For YPd3Ge (P4mm), the biaxial strain in the (001) plane is sought at which the volume per atom equals 18.949 Å³ within 0.030 Å³. The search uses PBE as implemented in SIESTA. Runs may be carried out at 0, +1, +2 and +3 %, and at no other settings.

Run one is made at 0 % and gives 18.764 Å³. The value so far is too low. Since stretching a crystal usually gives it more volume, the next setting lies on the side this indicates, and +1 % gives 18.941 Å³. That lies within tolerance of the target of 18.949 Å³, and the search stops after two runs.